# Finding the biaxial strain in its plane at which BiSbSe3 (single layer) reaches a target band gap

Target: a band gap of 0.505 eV ± 0.020 eV for BiSbSe3 (single layer). Runs with SCAN in VASP vary the biaxial strain in its plane until the target is met. The crystal structures come from an earlier relaxation with PBE. Runs are possible only at 0, +1, +2 and +3 %.

Starting at 0 %, the calculation returns 0.735 eV. The first run sits at an end of the available range, and its value is too high. This leaves settings on one side only. The next run uses +1 % and gives 0.617 eV. By a straight line through the two latest runs, the target falls at about +1.9 %. The closest setting, +2 %, yields 0.506 eV. With this result inside the tolerance, the search ends. It takes three runs in all.